### Finding a wanted volume per atom among crystals that contain indium

Which of 10 crystals that contain indium has a volume per atom of 13.7 Å³, within 0.8 Å³? The volume per atom is calculated one candidate at a time with PBEsol in Quantum ESPRESSO. We already have the mean atomic mass for every candidate, as follows.

```
candidate     structure  mean atomic mass (u)
In2BrCl            Amm2                  86.2
Al2InSi3C3N3       P31m                  27.6
RbCaInP2          P-4m2                  60.5
ScAl2InSb4         Pmm2                  87.6
Sc2GaInN4          P3m1                  41.3
AlIn4BAs6          P3m1                  78.9
GaInN2            P-4m2                  53.1
AlIn2Sb2N         I-4m2                  85.7
In3Si6N11          P4bm                  33.4
GaIn2AsN2          P3m1                  67.0
```

Earlier data on crystals that contain indium show a trend. A higher mean atomic mass mostly comes with a larger volume per atom. We start with Al2InSi3C3N3, which gives 11.1 Å³. Too low. Next is In3Si6N11, whose mean atomic mass is higher at 33.4 u. The result is 11.6 Å³. Drawing a straight line through the last two results gives a mean atomic mass near 57.8 u. Next is RbCaInP2, with 60.5 u. It gives 33.2 Å³. A linear estimate from the last two results gives a mean atomic mass of about 36.0 u. The closest remaining candidate is Sc2GaInN4 (41.3 u), which gives 13.7 Å³. This meets the target of 13.7 Å³. The search ends here.